Mean nearest-neighbour distance of ZnCd2Te3 (Cmc2_1) as a function of biaxial strain in the (010) plane

At which biaxial strain in the (010) plane does the mean nearest-neighbour distance of ZnCd2Te3 (Cmc2_1) reach 2.6895 Å, within 0.0020 Å? Bond-order calculations in LAMMPS are used to find out. Runs are restricted to -1, 0, +1 and +2 %, with no intermediate settings possible.

A first calculation at 0 % returns 2.6856 Å. The search moves to +2 %, because the value is too low and stretching a crystal usually moves its atoms apart. The result there is 2.7037 Å. The target lies between the results at 0 % and +2 %, so the next run is at +1 %, between them. It gives 2.6951 Å. No available setting reaches the target of 2.6895 Å within the tolerance. The target lies between the results at the neighbouring settings 0 % and +1 %, but neither is close enough. The closest is 0 %, with 2.6856 Å. A straight line between the two results reaches 2.6895 Å at about +0.4 %.

Below is a list of all runs, from first to last.

```
strain (%)  mean nearest-neighbour distance (Å)
0                                        2.6856
2                                        2.7037
1                                        2.6951
```